We determine at what pressure the volume per atom of ZnO (rock salt) comes to 9.614 Å³ within a tolerance of 0.030 Å³. The calculations are carried out with PBEsol in VASP. Runs are available at 0, 3, 6 and 12 GPa and at no other setting.

At 0 GPa, the starting point of the search, the result is 9.760 Å³. As the current result is too high and pressure lowers the volume per atom, the search continues on the side this indicates, with 6 GPa. That run gives 9.472 Å³. From a straight line through the last two points, the target should lie at about 3.0 GPa. The closest setting that can be used is 3 GPa, which yields 9.611 Å³. Since this falls inside the tolerance, the search ends, after three runs in total.